Question: at what strain along [100] under uniaxial stress is the minimum direct gap of TiGeO4 (Pmmm) equal to 3.04 eV, within 0.01 eV? Method: GLLB-SC calculations with GPAW 26.7.0. The structures used here come from an earlier relaxation with PBE, a different method. Only the settings -2, -1, 0, +1 and +2 % are available for runs.

At 0 %, the first result is 3.19 eV.
The value is too high. With only one run we cannot yet tell which direction lowers it, so a second run follows at -2 %: 3.33 eV.
From the last two runs, a linear estimate puts the target at about +2.1 %. At +2 %, the nearest available setting, the result is 3.04 eV.
The result is within the tolerance, so no more runs are needed. The search took three runs.